### Selecting a candidate by mean nearest-neighbour distance from crystals that contain barium

This memo reports a search among 11 crystals that contain barium for one with a mean nearest-neighbour distance of 2.5702 Å, to within 0.0300 Å. Candidates are calculated one after another with LDA using SIESTA 5.4.2. The mean atomic mass of every candidate is already known and is listed below.

```
candidate           mean atomic mass (u)
BaSrF4 (P4/nmm)                    50.16
Ba3SrBr2N2 (Pm)                    85.93
BaO (P4/nmm)                       76.66
BaO (rock salt)                    76.66
BaCaZr2O6 (I-42m)                  45.59
Ba4Sb2O (I4/mmm)                  115.55
Ba2NaBrO6 (Fm-3m)                  47.35
BaMnSb2 (I4/mmm)                  108.95
BaNaTi2O6 (P4/mmm)                 35.20
BaPb2P2 (P-3m1)                   122.74
Ba2TaRuO6 (Fm-3m)                  65.27
```

As earlier results for crystals that contain barium show, a higher mean atomic mass usually means a larger mean nearest-neighbour distance. Candidates are chosen with this in mind. BaNaTi2O6 was calculated first and gives 2.1030 Å. The value is below target. A higher mean atomic mass should help, so BaO (P4/nmm) (mean atomic mass 76.66 u) was run next and gives 2.5535 Å. The crystal meets the requirement, so no further candidates are checked. Total: two runs.